This search determines the biaxial strain in the (100) plane that brings the density of Al2CoRu (P2_1) to 7.093 g/cm³ (tolerance 0.020 g/cm³). Each run is an LDA calculation in VASP. Runs are available only at -1.5, 0, +1.5 and +3 %.

A first calculation at +3 % yields 6.860 g/cm³. The last result is too low. Given that stretching a crystal usually lowers its density, the search continues with 0 %. The result there is 7.083 g/cm³. This meets the target: at 0 %, the value is 7.083 g/cm³, after two runs.